# Search over strain along a shortest lattice vector under uniaxial stress for a target mean nearest-neighbour distance of Ga6Te3Se2S (single layer)

The target is a mean nearest-neighbour distance of 2.5241 Å for Ga6Te3Se2S (single layer), with a tolerance of 0.0004 Å. The setting varied is strain along a shortest lattice vector under uniaxial stress, and each point is calculated with PBE in VASP 6.6.1. Calculations are available only at 0, +1.5, +3 and +6 %.

At 0 %, the first calculation yields 2.5156 Å. The current value is too low. It is known that stretching a crystal usually moves its atoms apart. Accordingly, +1.5 % comes next and yields 2.5186 Å.

A straight line through the last two runs reaches the target at about +4.2 %. The nearest available setting is +3 %, which gives 2.5217 Å. The last step did not go far enough. Continuing in the same direction to +6 % yields 2.5240 Å. With the result this close to 2.5241 Å, within the tolerance, no further runs are needed. The search took four runs.